The question now is which of 12 crystals that contain lead has a formation energy of -2.5243 eV/atom, to within 0.1000 eV/atom. I calculate the formation energy with PBEsol in the unnamed plane-wave code, one candidate at a time. I start from the mean nearest-neighbour distance of the candidates, which is known from earlier calculations:

```
candidate,structure,mean nearest-neighbour distance (Å)
Pb5Br8Cl2,P4/n,3.027
HfSnPb2O6,P4/mmm,2.207
Sr3CaTi2Pb2O12,P-4,2.084
HgSnPb2Te4,Imm2,3.105
YPt2PbP,P4/nmm,2.652
Sr2RuPbO6,P4/mmm,2.164
SiPbAs2,I-42d,2.517
Zr3SnPb2O9,P-3m1,2.182
LaScPb,I4/mmm,3.173
FePdSn2Pb2,C2,2.827
Na4AuPd3Pb4,C222,2.879
TiMoPb2O6,I4/m,2.124
```

For crystals that contain lead, I know from earlier results that the formation energy mostly rises with the mean nearest-neighbour distance. Where I need a higher formation energy, I pick a candidate whose mean nearest-neighbour distance is larger. To begin, I calculate Na4AuPd3Pb4 and obtain a formation energy of -0.2655 eV/atom. Too high, then. I move to Sr3CaTi2Pb2O12, whose mean nearest-neighbour distance is smaller at 2.084 Å, and get -2.4733 eV/atom. This is near enough to -2.5243 eV/atom, and I take this crystal as the one sought.